# Target density within crystals of space group P4mm that contain platinum

Which of 10 crystals of space group P4mm that contain platinum has a density of 12.783 g/cm³ within 0.200 g/cm³? Density is calculated one candidate at a time with PBEsol in GPAW 26.7.0. Mean atomic mass, already known, for each candidate:

```
candidate,mean atomic mass (u)
CoCuPtMo9,98.43
Ga4NiCu4Pt,78.68
MnFe2Pd5Pt2,108.89
PtRhIr2,170.61
PtRhRu2,125.03
Al3CuPtIr,88.63
Al3NiPtIr,87.82
AlAg2Pt2As,117.97
ScTaZnPt,121.59
MnFePdPt,103.07
```

Among crystals of space group P4mm that contain platinum, those with a higher mean atomic mass have mostly had a higher density in earlier results, which guides the search.

Starting with Al3CuPtIr: density 10.829 g/cm³. Since the target is undershot, the next candidate is MnFe2Pd5Pt2, whose mean atomic mass is higher at 108.89 u, and it returns 12.823 g/cm³. Close enough to 12.783 g/cm³, so this is the crystal sought.